The aim is to find the thickness of a film with (010) faces at which the minimum direct gap of MgZn3SeS3 (Cm) reaches 2.528 eV, within 0.030 eV. Calculations with PBEsol in VASP are used to answer this. Runs can be performed at 3.9, 5.8, 7.8 and 9.7 Å, and at no settings in between.

The search begins at 5.8 Å, with a result of 2.702 eV. The value is above the target. Since one run alone does not indicate the direction, a second calculation follows at 7.8 Å, yielding 2.633 eV. The last step went in the right direction but not far enough, so the next run is at 9.7 Å, further on. It gives 2.521 eV. The result lies within the tolerance, and the search is complete after three runs.